# The volume per atom of AlCuPt2 (P4/mmm) as a function of strain along [110] under uniaxial stress, and where it meets the target

The aim here is a volume per atom of 13.32 Å³ for AlCuPt2 (P4/mmm), accurate to 0.01 Å³, and the setting to vary is the strain along [110] under uniaxial stress. All runs use LDA in Quantum ESPRESSO. The calculations are limited to a fixed set of settings, namely -1.5, 0, +1.5 and +3 %, and no values in between are available.

Starting at 0 %, we find 13.26 Å³. The value so far is too low. Since stretching a crystal usually gives it more volume, the next setting should lie on the side this indicates, and so we take +1.5 %, which gives 13.33 Å³. With this the target of 13.32 Å³ is reached within the tolerance, and the search ends after two runs.